## A wanted band gap for RbKIBr (P4/mmm): finding the right biaxial strain in the (110) plane

A value of the biaxial strain in the (110) plane is looked for at which the band gap of RbKIBr (P4/mmm) lies within 0.005 eV of 3.966 eV. The calculations are done in FLEUR MaX-R8.1 with PBEsol. The choice of settings is limited, since a run can be set up only at -1.6, -0.8, 0, +0.8 and +1.6 %.

To begin with, a calculation is made at 0 %. It gives 3.992 eV.

Since the value is too high and the right direction is not yet known, a second run is made at +1.6 %. This gives 3.935 eV.

From the last two runs, a straight line gives about +0.73 % for the target. The closest available setting, +0.8 %, is chosen, and 3.964 eV is found.

This is within the tolerance, so the search is complete.

All runs described above are listed in the table below, in the order in which they were made.

| strain (%) | band gap (eV) |
|---|---|
| 0 | 3.992 |
| 1.6 | 3.935 |
| 0.8 | 3.964 |